Among 12 crystals of space group Imm2 that contain selenium, we look for a transverse speed of sound of 1.81 km/s, within 0.05 km/s. The transverse speed of sound of each candidate is calculated in turn, with SevenNet-l3i5 in SevenNet.

For each candidate, the mean nearest-neighbour distance is known from previous calculations. We list these values first.

```
candidate	mean nearest-neighbour distance (Å)
CdHg4Se5	2.7067
Mg3Se2S	2.5118
Zn5TeSe2S2	2.4283
Hg5TeSe2S2	2.6573
Zn3TeSe2	2.5168
ZnCdHgSe3	2.5995
Cd7Te2Se2S3	2.6457
Zn3CdHgSe5	2.5369
Zn4HgTeSe4	2.5379
Mg5TeSe2S2	2.5378
Hg3TeSe2	2.7439
Mg2Hg3Se5	2.6446
```

For crystals of space group Imm2 that contain selenium, earlier results give a useful rule: the mean nearest-neighbour distance and the transverse speed of sound mostly move in opposite directions, so a larger mean nearest-neighbour distance points to a lower transverse speed of sound. We let this guide the search.

We begin with ZnCdHgSe3, which gives 1.60 km/s. Since we are below the target, we move to a smaller mean nearest-neighbour distance. The candidate is Zn4HgTeSe4 (2.5379 Å), and it gives 1.80 km/s. This crystal is the one we were looking for, since its result lies within the tolerance of the target.